One of 10 zinc-doped crystals is wanted with a change in volume per atom of 1.388 %, within 0.070 %. Candidates are calculated one at a time with r2SCAN, using the unnamed plane-wave code.

What earlier calculations tell us about the distance to the site's neighbours of the candidates is summarised in this table.

| candidate | crystal structure | defect | mean distance to neighbours (Å) |
|---|---|---|---|
| AlGa2N3 | P6_3mc | Zn-doped, cell of 48 atoms | 1.9944 |
| BaSi2 | Pnma | Zn-doped, cell of 48 atoms | 2.7106 |
| Ti2Al2NiCu2Ir | P-4m2 | Zn-doped, cell of 32 atoms | 2.6000 |
| CuPSe | Pnma | Zn-doped, cell of 24 atoms | 2.4326 |
| Ga3AlN4 | Cm | Zn-doped, cell of 32 atoms | 1.9990 |
| SiN2 | Pa-3 | Zn-doped, cell of 48 atoms | 2.0061 |
| Ru | hcp | Zn-doped, cell of 36 atoms | 2.7033 |
| Sr2TaAlO6 | Fm-3m | Zn-doped, cell of 40 atoms | 1.9853 |
| TlS | I4/mcm | Zn-doped, cell of 32 atoms | 3.2919 |
| Li5Al4 | C2/m | Zn-doped, cell of 72 atoms | 2.8973 |

The choice is guided by a trend seen in earlier results for zinc-doped crystals: those with a larger distance to the site's neighbours mostly have a smaller change in volume per atom.

The first candidate is Zn-doped BaSi2, and its change in volume per atom comes out at −0.012 %.

The value lies below the target. A smaller distance to the site's neighbours is needed, and Zn-doped SiN2, with 2.0061 Å, gives 1.399 %.

This is within the tolerance of the target value, so this crystal is the answer.